### Finding a crystal with a given longitudinal speed of sound among crystals that contain vanadium

It was to be found which of 16 crystals that contain vanadium reaches a longitudinal speed of sound of 6.17 km/s, within 0.10 km/s. For this, the candidates were calculated one at a time with PET-MAD-S 1.6, using UPET. Earlier calculations have already provided the volume per atom of every candidate. These values are listed here:

```
candidate	structure	volume per atom (Å³)
TiV2C3	Immm	9.3
V2H	C222	9.7
VInPb2O6	Amm2	14.3
Ta5VN6	P-6	11.1
Nb2VCN2	I4/mmm	10.5
Ta2NbV3N6	P-6	10.5
TaNb2VN4	P3m1	10.3
Ta5VC6	C2/m	10.8
Ta2Nb5VN8	P3m1	12.7
ZrVCN	P4/mmm	11.0
HfVN2	P-6m2	10.0
Ta2VN3	P-6m2	10.1
TaNb4VN6	P-62m	10.6
V2Al	I4/mmm	14.1
VWGe4	C2/m	14.7
LaLuV2O8	I-4m2	13.9
```

The candidates were chosen with the help of earlier results for crystals that contain vanadium, in which a larger volume per atom mostly goes together with a lower longitudinal speed of sound.

First, TaNb2VN4 was calculated, with a result of 7.77 km/s. To bring the result down, Ta2Nb5VN8 was taken next, as its volume per atom of 12.7 Å³ is larger. It gave 5.88 km/s. Too low a result was obtained, and the next candidate, Ta5VN6, was picked for its smaller volume per atom of 11.1 Å³. Its result is 6.15 km/s. With this value the target of 6.17 km/s is reached within the tolerance, and this crystal was taken as the answer after three runs.